The question considered here is which of 11 crystals that contain tin has a mean nearest-neighbour distance of 2.59 Å, within 0.04 Å. The mean nearest-neighbour distance is calculated for one candidate at a time with PET-MAD-S 1.6 in UPET. The mean atomic mass is already known for each candidate and is listed below:

```
candidate    structure  mean atomic mass (u)
MgCdGeSnO6          R3                 42.40
Si7SnC8           P3m1                 25.71
Ge5Sn3              Cm                 89.91
AuPdSn8           P2/c                125.31
Si4Ge7Sn          P3m1                 61.62
GeSn4C3           Amm2                 72.94
Ge3Sn3C2           R3m                 74.76
GeSnTe2            R3m                111.63
SiSn          wurtzite                 73.40
MgZn5Sn2Te8       P3m1                100.59
Cs2SnI6          Fm-3m                127.33
```

Within crystals that contain tin, earlier calculations show that a larger mean nearest-neighbour distance mostly accompanies a higher mean atomic mass. Candidates are chosen with this in mind.

Si7SnC8 is calculated first and gives 1.90 Å.

This is too low, so a crystal with a higher mean atomic mass is taken next: Ge3Sn3C2, whose mean atomic mass is 74.76 u. It gives 2.03 Å.

The value lies below the target. The search therefore turns to GeSnTe2, whose mean atomic mass of 111.63 u is higher, and obtains 2.94 Å.

On a linear estimate from the two most recent results, the target corresponds to a mean atomic mass near 97.45 u. The closest remaining candidate is MgZn5Sn2Te8, at 100.59 u. Its result is 2.70 Å.

A straight line through the preceding two results points to a mean atomic mass of about 95.53 u. The candidate nearest this value is Ge5Sn3 (89.91 u), for which 2.57 Å is obtained.

This crystal is the one sought, and the search concludes after five runs.